Among 12 crystals of space group P2/m, we look for one with a volume per atom of 16.88 Å³, to within 0.30 Å³. Calculations use PBE in VASP 6.6.1, one candidate per run. For each candidate, the mean atomic mass is known in advance:

```
candidate   mean atomic mass (u)
Li2VGaO4                      25
AlAgSb4O12                    45
NbW3O8                        64
LuMnPb4                      176
TlAgB4C4                      40
ZrPd2PtGe2                   107
WMo7                         107
FeCoSn2                       88
TiW3                         150
TiMo7                         90
Li2VInO4                      30
Li2VAlO4                      19
```

Earlier results for crystals of space group P2/m point to a trend. A higher mean atomic mass mostly comes with a larger volume per atom, so we pick candidates accordingly. For AlAgSb4O12, the first crystal calculated, the volume per atom is 12.35 Å³. That's too low, so next is a crystal with a higher mean atomic mass: TiMo7, at 90 u. It gives 15.79 Å³. The result is below the target, which points to a crystal with a higher mean atomic mass. For ZrPd2PtGe2, with a mean atomic mass of 107 u, the value obtained is 16.79 Å³. That matches the target within the tolerance. This crystal is the one we were looking for.